SnO2 (rutile): the share of Sn replaced by Ti required for a prescribed maximum zone-centre vibration frequency

We sought the share of Sn replaced by Ti at which the maximum zone-centre vibration frequency of SnO2 (rutile) reaches 852.98 cm⁻¹, within 3.00 cm⁻¹, using HSE12s calculations in the unnamed code. Runs can be carried out only at 0, 25, 50, 75 and 100 %, with no intermediate settings.

At 50 %, the initial run returns 824.01 cm⁻¹.

This is too low, and since a single run does not show which direction to take, a second run was made at 25 %, giving 814.36 cm⁻¹.

The last step went in the wrong direction, so the next run was made on the other side, at 75 %, giving 838.95 cm⁻¹.

The last step went in the right direction but not far enough, so we continued further to 100 %, which gives 854.64 cm⁻¹.

The value is within the tolerance, which ends the search.